### Crystals that contain potassium screened by lattice thermal conductivity at 300 K

The search covers 11 crystals that contain potassium. Goal: a lattice thermal conductivity at 300 K of 2.07 W/(m K), within 0.50 W/(m K). Each candidate is run separately with PBEsol in GPAW 26.7.0.

Candidates and their Debye temperature, from earlier calculations:

\begin{tabular}{lrr}
\hline
candidate & structure & elastic Debye temperature (K) \\
\hline
KCdP & P4/nmm & 250.16 \\
KNa2Sb & Heusler & 232.45 \\
KMgF3 & cubic perovskite & 548.01 \\
KTaO3 & cubic perovskite & 605.60 \\
KNa2As & Heusler & 259.29 \\
KNaTe & P4/nmm & 182.72 \\
KLiZnTe2 & I-4m2 & 174.95 \\
KIrS2 & P-3m1 & 317.97 \\
KLi2Sb & Heusler & 269.93 \\
K2Se & antifluorite & 192.33 \\
CsKS & P4/nmm & 158.33 \\
\hline
\end{tabular}

For crystals that contain potassium, a higher Debye temperature has mostly come with a higher lattice thermal conductivity at 300 K in earlier results, and the choice uses this.

The first candidate is KNa2Sb. Its lattice thermal conductivity at 300 K comes out as 1.16 W/(m K).

The last result is below the target, so the search moves to a higher Debye temperature. KNa2As, with 259.29 K, gives 0.81 W/(m K).

Against the tendency, KNa2As landed further from the target. Clearly Debye temperature alone does not decide. To bring the value up, the next candidate has a higher Debye temperature: KLi2Sb (269.93 K). It returns 1.75 W/(m K).

That matches 2.07 W/(m K) within the tolerance, so this is the crystal.